Using PBE in VASP 6.6.1, the density of states near the Fermi level was computed candidate by candidate to find, among 13 crystals that contain lanthanum, one at 0.505 states/eV per atom within 0.030 states/eV per atom.

For all candidates, the mean atomic mass was available beforehand and is listed below.

```
candidate    structure  mean atomic mass (u)
LaCo2B2         I4/mmm                 55.68
La3Ga2TlPb3         P3                153.57
LaGaHg           P-6m2                136.41
La2MnCoO6        Fm-3m                 48.77
LaMgBN          P4/nmm                 47.01
LaRuBi2O6           R3                 75.39
LaGaIn           P-6m2                107.82
LaNi2SiSn         I4mm                 80.62
LaPd2Ge2        I4/mmm                 99.40
LaPrAl2Si2        Imm2                 64.99
La2ZnPt         P4/mmm                134.57
La2AlNiO6          R-3                 45.95
SrLaBi          I4/mmm                145.17
```

For crystals that contain lanthanum, earlier results indicated that the density of states near the Fermi level was mostly higher when the mean atomic mass was higher. The choice of candidates followed this trend. First, 0.294 states/eV per atom was obtained for La2AlNiO6. The value lay below the target, and the search moved to a higher mean atomic mass. The candidate LaRuBi2O6, with a mean atomic mass of 75.39 u, gave 0.505 states/eV per atom. This crystal was therefore identified as the one sought, and the search ended after two runs.